**What biaxial strain in the (001) plane gives Ga2In2Sb3P (Amm2) the volume per atom we are after**

Calculations with PBE+D3, run in GPAW, are used to find the biaxial strain in the (001) plane that brings the volume per atom of Ga2In2Sb3P (Amm2) to 30.243 Å³, allowing 0.030 Å³ either way. Only certain settings are open to the calculations here, namely 0, +0.8, +1.6 and +2.4 %.

A first calculation at +2.4 % comes out at 30.425 Å³. Because stretching a crystal usually gives it more volume, a value that is too high points towards +1.6 %. Running that setting yields 30.222 Å³. That is within the tolerance, so the search stops here. To hit 30.243 Å³ exactly, interpolation between the runs suggests a setting of about +1.683 %.